Which of 13 indium-doped crystals that contain sulfur reaches a change in volume per atom of 2.865 %, within 0.200 %? We answer this with r2SCAN+D3(BJ) in VASP, calculating one candidate at a time.

Each candidate already has a distance to the site's neighbours from earlier calculations. The table collects these values.

```
candidate	crystal structure	defect	mean distance to neighbours (Å)
WMoS4	P-6m2	In-doped, cell of 24 atoms	2.537
HfTiS4	P3m1	In-doped, cell of 24 atoms	2.590
Hf2TeSeS2	Pm	In-doped, cell of 24 atoms	2.781
Hf2SeS3	P3m1	In-doped, cell of 24 atoms	2.614
NbMo3S8	Pmm2	In-doped, cell of 24 atoms	2.560
GeSeS	P-3m1	In-doped, cell of 24 atoms	2.568
MoS2	R3m	In-doped, cell of 36 atoms	2.578
TiSnS4	P-3m1	In-doped, cell of 24 atoms	2.592
Zr2Sn2SeS7	P3m1	In-doped, cell of 36 atoms	2.619
ReWMo2S8	Pmm2	In-doped, cell of 24 atoms	2.529
ZrSnS4	P3m1	In-doped, cell of 24 atoms	2.611
TaS2	R-3m	In-doped, cell of 24 atoms	2.555
SiS2	CdI2 type	In-doped, cell of 27 atoms	2.521
```

In earlier results, indium-doped crystals that contain sulfur whose distance to the site's neighbours is larger mostly show a change in volume per atom that is smaller. The choice of candidates relies on this. The search begins with In-doped SiS2, which gives 3.479 %. Since the value is too high, we move to a larger distance to the site's neighbours and calculate In-doped TaS2 (2.555 Å), which yields 2.949 %. This crystal meets the target, and the search ends.